This search looks among 8 crystals of space group R-3m for a formation energy of -1.44 eV/atom within 0.05 eV/atom. Each candidate is calculated in turn with rVV10 in Quantum ESPRESSO.

Each candidate comes with a known mean atomic mass, listed here.

| candidate | mean atomic mass (u) |
|---|---|
| Ge4Te3Se | 94 |
| Zr2HC | 49 |
| ScAlN2 | 25 |
| SnSb2Te4 | 125 |
| Sc2GeTe2Se2 | 82 |
| Ga2GeTe2Se2 | 89 |
| Nb4Te3 | 108 |
| Ge4TeSe3 | 82 |

The choice of candidates draws on earlier results for crystals of space group R-3m, in which those with a higher mean atomic mass mostly show a higher formation energy.

1. The search begins with Ge4TeSe3, which gives -0.21 eV/atom.
2. Since the result is too high, ScAlN2 is chosen next for its lower mean atomic mass of 25 u, and it gives -1.61 eV/atom.
3. Since the result is too low, Zr2HC is chosen next for its higher mean atomic mass of 49 u, and it gives -0.69 eV/atom.

After three runs, the search has not found the wanted crystal. The results so far, together with the rule that guided the search, place its mean atomic mass between 25 u and 49 u, yet none of the untried candidates falls in that range. The closest result came from ScAlN2, with -1.61 eV/atom.